In this section I look for the pressure that brings the elastic constant C11 of CsF (rock salt) to 81.74 GPa, within 2.00 GPa, with calculations done in Quantum ESPRESSO 7.5 at the PBEsol level. Only the settings 0, 1, 2 and 3 GPa were available for the runs.

A first run was made at 0 GPa and gave 48.72 GPa.

A value below the target was obtained in the first run, which used a setting at one end of the range. The search is therefore continued on the one remaining side, with 2 GPa. The result is 70.26 GPa.

According to a straight line through the last two points, the target lies at about 3.1 GPa. The nearest setting that can be used is 3 GPa, which gives 80.48 GPa.

This meets the target of 81.74 GPa within the tolerance, which brought the search to an end.